Among 11 crystals that contain magnesium, I looked for one with a band gap of 3.6 eV within 0.1 eV, calculating the band gap with HSE12 in VASP for one candidate at a time. Before these calculations, I had relaxed all structures with r2SCAN. For all candidates the mean atomic mass is available beforehand. I list it in the following table.

```
candidate           mean atomic mass (u)
BaMgC4 (Cmmm)                       34.9
MgBi2O6 (P-42_1m)                   59.8
CsMgSb (P4/nmm)                     93.0
MgBeC4 (Cmmm)                       13.6
MgSiP2 (I-42d)                      28.6
MgBi2O6 (P4_2/mnm)                  59.8
MgAl2AgAu2 (P-3m1)                  96.7
MgMoN2 (P-6m2)                      37.1
Li2MgSiSe3S (Cm)                    41.9
MgAu2SiSe3S (Cm)                    89.4
KMgSb (P4/nmm)                      61.7
```

Within crystals that contain magnesium, earlier calculations show that the band gap mostly moves against the mean atomic mass, such that a higher mean atomic mass means a smaller band gap. The search followed this trend. I began with MgAl2AgAu2 and found a band gap of 0.0 eV. The result lies below the target, which calls for a lower mean atomic mass. I took MgSiP2, at 28.6 u, and its calculation gave 2.2 eV. This is too low, so I turned to a crystal with a lower mean atomic mass: MgBeC4, whose mean atomic mass is 13.6 u. It gave 3.6 eV. This agrees with 3.6 eV within the tolerance, so no further candidates needed to be examined.